Aim: find which of 11 crystals that contain yttrium has a band gap of 3.55 eV, within 0.20 eV. The band gap is calculated with PBE in VASP, one candidate at a time. Known mean atomic mass of the candidates:

```
candidate	structure	mean atomic mass (u)
YAlO3	I4/mcm	33
Y2InPdGe4	P4/mmm	86
La2Y2Si3	P-6m2	77
Y4BrCl3O4	I4mm	50
LaYNb2O8	C2	45
LaYFe2O6	P4/mmm	44
YH3O3	P6_3/m	20
LaYSc2O6	P3m1	41
Y2Zn8InAg	Pmmm	77
YNbZnCo	Amm2	77
YAl3PN3	Cm	30
```

Guide for the search: in earlier results for crystals that contain yttrium, the band gap is mostly smaller where the mean atomic mass is higher.

1. The first candidate, La2Y2Si3, gives 0.00 eV.
2. The last result is too low, so the search moves to a lower mean atomic mass. YAlO3 (33 u) gives 3.69 eV.

It meets the target of 3.55 eV within the tolerance. The search stops after two runs.